At which share of C replaced by Si does the volume per atom of C (diamond) reach 7.56 Å³, within 0.70 Å³? Calculations with PBEsol in VASP answer this. Runs can only be done at 0, 25, 50, 87.5 and 100 %. Nothing in between is available.

A first run at 87.5 % gives a value of 17.19 Å³.

The first value lies above the target. Which way to move is not yet known, so a second run follows at 25 %, with 7.95 Å³. This lies within the tolerance, and the search ends.